To find where the minimum direct gap of In2CdO4 (spinel) comes to 2.51 eV, within 0.01 eV, we vary the biaxial strain in the (001) plane and calculate each setting with GLLB-SC in GPAW. A prior relaxation with PBE fixes the crystal structures used here. Only the settings 0, +0.8, +1.6 and +2.4 % are available for calculation.

The search opens at 0 % with a result of 2.66 eV. No setting lies past the first one, and that first run gives a value that is too high. The search therefore turns to the remaining side and tries +0.8 %, which produces 2.60 eV.

The direction is right, the distance not yet. At +2.4 %, the value is 2.42 eV. Fitting a straight line to the last two runs, we expect the target at about +1.60 %. The run at +1.6 %, the nearest setting, returns 2.52 eV. That is within the tolerance, so the search stops here.